# Determination of the strain along [111] under uniaxial stress at which Li2Te (antifluorite) attains a prescribed Poisson's ratio

The strain along [111] under uniaxial stress at which the Poisson's ratio of Li2Te (antifluorite) attains 0.210, to within 0.001, is to be determined. For this purpose, calculations are carried out with PBEsol using Quantum ESPRESSO. The settings open to calculation are restricted to -1.2, 0, +1.2 and +2.4 %.

The first run, at 0 %, gives 0.219. The result lies above the target, and one run does not indicate the direction of change. A second run is therefore made at +2.4 %, giving 0.210. The deviation from the target of 0.210 is within the tolerance, so the search stops here, after two runs in all.